LaAlO3 (R-3c): vary biaxial strain in the (11-20) plane until the band gap is 3.5 eV (tolerance 0.1 eV). Calculated with PBE+D3(BJ) using CP2K. Crystal structures were relaxed with LDA before these calculations. Runs are available only at 0, +1, +2 and +3 %.

At 0 %: 3.9 eV. Result of the first run is above the target. That run already sat at the limit of the range, so the search can only move one way. +2 % gives 3.3 eV.

Estimate by straight line: +1.3 %. Next run at +1 %: 3.5 eV. That meets the tolerance. No further runs needed.